The aim is to find the biaxial strain in the (001) plane at which the effective electron mass of ZrHf3O8 (I-42m) reaches 0.913 mₑ, within 0.030 mₑ. Calculations with LDA in VASP 6.6.1 are used to answer this. The crystal structures were relaxed beforehand with r2SCAN. Calculations are available only at -2, -1, 0, +1 and +2 %, so the question can be answered only for these settings.

A first calculation is made at 0 % and gives 0.805 mₑ.

Too low a value after one run leaves the direction open, so −1 % is tried next and gives 0.834 mₑ.

Since the last step did not go far enough, the setting is moved further in the same direction, to −2 %, where the result is 0.964 mₑ.

The target 0.913 mₑ falls between the results for −2 % and −1 %, which are adjacent settings. Both miss the tolerance. Closest: −2 %, at 0.964 mₑ. A straight line between the two results crosses the target near −1.6 %.